For AgF (rock salt), the share of F replaced by Cl is varied until the density is within 0.08 g/cm³ of 6.33 g/cm³. All runs use PET-MAD-S 1.6 in UPET 0.3.1. No runs are provided outside the set 0, 33.3, 66.7 and 100 %.

Run 1: 100 %, result 5.55 g/cm³.

33.3 % is run second. The first run used an extreme setting and gave too low a value, which leaves only settings on one side. The value for 33.3 % is 6.36 g/cm³.

This value meets the target within the tolerance, and the search is finished after two runs.